Search for the share of P replaced by As that gives B2PN (Cm) a target density

The question is at which share of P replaced by As the density of B2PN (Cm) reaches 3.7 g/cm³, within 0.1 g/cm³. Calculations with GFN1-xTB in tblite 0.8.0 answer it. Calculations can be performed at 0, 33.3, 66.7 and 100 % and at no other setting.

The search starts at 66.7 %. The result is 4.3 g/cm³.
This value is too high. One run does not show which way to go. A second run is therefore made at 33.3 %. It gives 3.7 g/cm³.
This matches the target of 3.7 g/cm³ closely enough. The search ends.